I searched for the share of Mg replaced by Cd that gave Mg3Zn5O8 (Pm) a lattice parameter a of 5.6669 Å within 0.0100 Å, calculating each setting with SevenNet-l3i5 in SevenNet 0.13.0. The calculations could only be run at 0, 33.3, 66.7 and 100 %.

My first run was at 33.3 %. It gave 5.7484 Å. Too high, and one point was not enough to know the direction. A second run at 0 % gave 5.6599 Å. Since that was close enough to 5.6669 Å, no further runs were needed.